### Thickness of a film with (100) faces needed for a chosen mean nearest-neighbour distance in TaW2Si6 (C2/m)

Which thickness of a film with (100) faces brings the mean nearest-neighbour distance of TaW2Si6 (C2/m) to 2.5872 Å? We accept results within 0.0050 Å. Each run is done with UPET at the PET-OMat-S level. The list of possible settings is fixed: 4, 7.9, 11.9 and 15.8 Å. Runs at other settings are not possible.

The first run, at 7.9 Å, gives 2.5718 Å.

This is too low. One run does not show which way to go, so we try 4 Å next. It gives 2.4569 Å.

The last change made things worse. We turn around and run 11.9 Å, which gives 2.5854 Å.

This value is close enough to the target of 2.5872 Å. The search took three runs.